Searching crystals of space group Pmm2 for a target effective hole mass

The question is which of 8 crystals of space group Pmm2 has an effective hole mass of 0.45 mₑ, within 0.04 mₑ. The effective hole mass is calculated with PBEsol in SIESTA 5.4.2, one candidate at a time. Geometries come from a separate, earlier relaxation with r2SCAN.

The following table collects the minimum direct gap of each candidate from earlier calculations.

| candidate | minimum direct gap (eV) |
|---|---|
| Cd8Te7Se | 0.55 |
| Mg8Te7Se | 2.26 |
| NbAlPb2O6 | 1.57 |
| ZrHf2TiO8 | 2.86 |
| ZrSiGe2O6 | 2.23 |
| Zn8Te7Se | 1.13 |
| BaSrTi2O6 | 2.08 |
| K2NbSbO6 | 1.40 |

The choice is guided by earlier results for crystals of space group Pmm2: in these, a larger minimum direct gap mostly comes with a larger effective hole mass.

Calculation starts with Zn8Te7Se, whose effective hole mass comes out at 0.22 mₑ. The value is too low, which points to a larger minimum direct gap. The next candidate, NbAlPb2O6 at 1.57 eV, gives 0.48 mₑ. The search therefore ends here, with this crystal as the one sought.